## Searching point defects in crystals that contain zirconium for a target substitution energy

Among 13 point defects in crystals that contain zirconium, the aim is to find one whose substitution energy equals 1.49 eV to within 0.20 eV. Candidates are calculated one after another with PBEsol in GPAW. The distance to the site's neighbours of the candidates, as obtained in earlier calculations, is summarised in the following table.

```
candidate	crystal structure	defect	mean distance to neighbours (Å)
Zr2CS	P6_3/mmc	Se-doped, cell of 32 atoms	2.7020
ZrTaC2	P-3m1	V-doped, cell of 36 atoms	2.2081
Zr2HfGeO8	I-4	N-doped, cell of 24 atoms	2.1440
ZrNiSn	I-4m2	Al-doped, −1% biaxial strain in the (001) plane, cell of 24 atoms	2.5766
ZrTiC2	R-3m	Mg-doped, cell of 28 atoms	2.2978
Zr2Ga	I4/mcm	Zn-doped, cell of 24 atoms	2.8183
ZrHfGe2O8	I-4m2	In-doped, cell of 36 atoms	1.9645
ZrCuSi2	P4/nmm	Li-doped, cell of 32 atoms	2.5041
ZrSiC2	R3m	As-doped, +3.6% biaxial strain in the (0001) plane, cell of 28 atoms	2.3569
YZrHCl	R3m	Sc-doped, cell of 28 atoms	2.6764
ZrNbC2	R-3m	Mn-doped, cell of 28 atoms	2.1888
ZrPtGe	half-Heusler	Lu-doped, cell of 24 atoms	2.7183
Zr2Sn2Se3S5	Cm	P-doped, cell of 24 atoms	2.5931
```

For point defects in crystals that contain zirconium, earlier results indicate that the distance to the site's neighbours and the substitution energy mostly move in opposite directions: a larger distance to the site's neighbours tends to accompany a smaller value of substitution energy. The choice of candidates follows this.

The search starts with Li-doped ZrCuSi2, whose substitution energy comes out as 0.30 eV. To raise the value, the next candidate is Mg-doped ZrTiC2, with a smaller distance to the site's neighbours of 2.2978 Å. Its result is 4.63 eV. A linear estimate from the last two results puts the target near a distance to the site's neighbours of 2.4474 Å. The nearest remaining candidate is As-doped ZrSiC2 (2.3569 Å), which yields 1.38 eV. This crystal matches the target 1.49 eV, so the search stops here after three runs.